## Target lattice parameter a of YVBr2N2 (R3m): search over pressure

The pressure at which the lattice parameter a of YVBr2N2 (R3m) comes to 3.599 Å, within 0.001 Å, is sought. Calculations were performed with PBE+D3(BJ) in VASP. No settings other than 0, 0.5, 1 and 1.5 GPa were considered in the calculations.

At 0 GPa, the first run yields 3.619 Å.
The next run used 1 GPa, which gave 3.605 Å. This setting was chosen on the side indicated by physics, since pressure usually shortens the lattice parameters and the preceding value was too high.
The last two runs, joined by a straight line, place the target at about 1.43 GPa. At 1.5 GPa, the nearest setting available, 3.599 Å is obtained.
This value lies within the tolerance, so the search was concluded after three runs.